# Control of volume per atom in ZnAl2Se4 (I-42m) by biaxial strain in the (110) plane

Problem: determine the biaxial strain in the (110) plane that gives ZnAl2Se4 (I-42m) a volume per atom of 23.206 Å³ ± 0.080 Å³. Method: r2SCAN, as run in the unnamed code. The setting can take only the values -2, -1, 0, +1 and +2 %, and each run uses one of these.

The search starts at 0 %. The result there is 24.012 Å³. The value so far is too high. Since stretching a crystal usually gives it more volume, the next setting is -1 %, which gives 23.629 Å³. From a linear estimate based on the last two runs, the target should be reached at roughly -2.1 %. The nearest available setting is -2 %, so the next run is made there. It gives 23.257 Å³. This agrees with the target of 23.206 Å³ to within the tolerance, which ends the search after three runs.